Our aim was to locate the biaxial strain in the (0001) plane at which Ni3Se2 (R32) has a volume per atom of 14.32 Å³, allowing a deviation of 0.01 Å³, and we did this through a series of LDA calculations in SIESTA 5.4.2. Our runs are restricted to -1.5, -1, -0.5 and 0 %, which means any answer must come from among these points.

The search opened with a run at 0 %, which gave 14.40 Å³. Since stretching a crystal usually gives it more volume, and the value found so far was too high, the search shifted to -1 %, where the result was 14.22 Å³. Drawing a straight line through the two most recent results puts the target near -0.44 %. We therefore chose -0.5 %, which is as close as the settings allow, and found 14.31 Å³. The run at -0.5 % gave 14.31 Å³, which satisfies the target of 14.32 Å³. In total the search took three runs.